Sought: the pressure at which the density of MgTi2O4 (spinel) reaches 4.164 g/cm³, within 0.010 g/cm³. This is answered by calculations with LDA in SIESTA. Runs are restricted to the settings 0, 2.5, 5 and 10 GPa.

First, 2.5 GPa is tried, giving 4.213 g/cm³.
The value so far is too high. Since pressure raises the density, 0 GPa was run next. It gave 4.162 g/cm³.
This result lies within the tolerance, so no further runs are needed. Total: two runs.
Exactly 4.164 g/cm³ would be expected at about 0.10 GPa, interpolating between runs.